# Finding the share of Tl replaced by In that gives CsTlI2 (P-3m1) the wanted lattice parameter c

Using PBE in SIESTA, we look for the share of Tl replaced by In at which the lattice parameter c of CsTlI2 (P-3m1) equals 8.983 Å to within 0.004 Å. Keep in mind that calculations are available only at 0, 25, 50, 75 and 100 %, so the answer has to be one of these settings.

At 0 %, the first calculation yields 9.037 Å.
Result of the first run, at an extreme setting: too high. Settings on one side are therefore excluded, and 50 % is run next. It gives 9.002 Å.
A straight line through the last two runs reaches the target at about 77 %. The nearest available setting is 75 %, which gives 8.984 Å.
That is close enough to the target of 8.983 Å, and the search ends after three runs.